# Screening gold-doped crystals for a target maximum gap near the Fermi level

The task is to find, among 9 gold-doped crystals, one whose maximum gap near the Fermi level is 0.528 eV, within 0.070 eV. I calculate candidates one by one with r2SCAN+rVV10 in the unnamed plane-wave code. Earlier calculations give the change in volume per atom for each candidate, listed below.

<table>
<tr><th>candidate</th><th>crystal structure</th><th>defect</th><th>change in volume (%)</th></tr>
<tr><td>Si3N4</td><td>P6_3/m</td><td>Au-doped, cell of 42 atoms</td><td>1.85</td></tr>
<tr><td>ZnS</td><td>R3m</td><td>Au-doped, cell of 30 atoms</td><td>0.79</td></tr>
<tr><td>BaSi2</td><td>Pnma</td><td>Au-doped, cell of 48 atoms</td><td>0.09</td></tr>
<tr><td>GaSe</td><td>P-6m2</td><td>Au-doped, cell of 32 atoms</td><td>−0.56</td></tr>
<tr><td>GaN</td><td>zinc blende</td><td>Au-doped, cell of 32 atoms</td><td>2.03</td></tr>
<tr><td>BiFeO3</td><td>R3c</td><td>Au-doped, cell of 40 atoms</td><td>1.95</td></tr>
<tr><td>Sn2Pb4Te5Se</td><td>P3m1</td><td>Au-doped, cell of 36 atoms</td><td>−1.06</td></tr>
<tr><td>Zr3Ni3Sb4</td><td>I-43d</td><td>Au-doped, cell of 40 atoms</td><td>1.57</td></tr>
<tr><td>GeSb2Te3S</td><td>R3m</td><td>Au-doped, cell of 28 atoms</td><td>−0.14</td></tr>
</table>

Among gold-doped crystals, a larger change in volume per atom mostly goes with a larger maximum gap near the Fermi level, according to earlier results. That guides which candidate I try.

The first candidate is Au-doped ZnS, with a maximum gap near the Fermi level of 2.139 eV.

Since the result lies above the target, I pick Au-doped Sn2Pb4Te5Se, whose change in volume per atom is smaller at −1.06 %. It gives 0.496 eV.

It falls within the tolerance, so this crystal is the one, found after two runs.